**Finding the pressure at which In5Sb2As2P (R3m) reaches a target density**

To find the pressure that gives In5Sb2As2P (R3m) a density of 5.467 g/cm³ (within 0.010 g/cm³), I ran a series of PBE calculations in Quantum ESPRESSO. Runs can be set up at 0, 0.5, 1 and 2 GPa, but not at any setting other than these.

Starting at 0 GPa, the calculation gives 5.252 g/cm³. Here it helps to recall that pressure raises the density. The value is currently too low, so the next run uses 1 GPa and gives 5.365 g/cm³. A straight line through the last two runs reaches the target at about 1.90 GPa. The nearest available setting is 2 GPa, which gives 5.471 g/cm³. That counts as a match for the target, and the search is finished after three runs.